The search covers 17 films that contain gallium. Sought: an ionisation energy of 5.96 eV within 0.06 eV, calculated with PBEsol in GPAW 26.7.0, one candidate per run. Mean nearest-neighbour distance of each candidate, from earlier calculations:

```
candidate	crystal structure	film	mean nearest-neighbour distance (Å)
Ga3SbAs2(100)	Imm2	4.1 Å	2.45
Ga4As3P(010)	Cm	8.0 Å	2.40
GaAgTeSe(010)	Cc	12.9 Å	2.52
GaAgAsBr(010)	Cc	12.5 Å	2.47
Ga3In2SbAs4(010)	Cm	6.3 Å	2.51
AlGaS3(100)	C2/m	7.6 Å	2.28
Ga5Sb3As2(11-20)	R3m	8.4 Å	2.54
GaInS2(100)	Pmn2_1	3.8 Å	2.41
AgGaS2(110)	I-42d	12.0 Å	2.32
AlGaInAs3(11-20)	P3m1	4.1 Å	2.44
GaCuSeS(11-20)	P3m1	7.7 Å	2.32
ZnGa2S4(101)	I-42m	18.6 Å	2.28
GaAgTe2(110)	I-42d	6.7 Å	2.61
Ga2Cu2Te3Se(110)	–	8 Å, Se at the surface	2.46
AlGa2Sb2As(11-20)	P3m1	6.4 Å	2.55
GaAuTe2(11-20)	R3m	6.7 Å	2.61
LiGaS2(100)	Pna2_1	6.5 Å	2.25
```

For films that contain gallium, mean nearest-neighbour distance and ionisation energy have mostly moved in opposite directions in earlier results: a larger mean nearest-neighbour distance, a lower ionisation energy. Candidates are picked accordingly.

First run on Ga4As3P(010): 5.09 eV. Since the value is below the target, LiGaS2(100) follows, with its smaller mean nearest-neighbour distance of 2.25 Å. It gives 5.99 eV. With 5.99 eV, LiGaS2(100) meets the target. Runs made: two runs.